The task is to find the biaxial strain in the (0001) plane at which Ag3AsSe3 (R3c) has a minimum direct gap of 0.669 eV, to within 0.010 eV. Calculations with PBEsol, run in VASP, are used for this. For this question, the available settings are 0, +0.75, +1.5 and +2.25 % only.

We begin at 0 %, which yields 0.899 eV. An extreme setting was used first, and the value it produced is above the target. Because no setting lies further out, the search proceeds inward to +0.75 %, which gives 0.847 eV. The last step went in the right direction but not far enough. The next run is at +2.25 %, further on, and gives 0.668 eV. This agrees with the target of 0.669 eV to within the tolerance, which ends the search after three runs.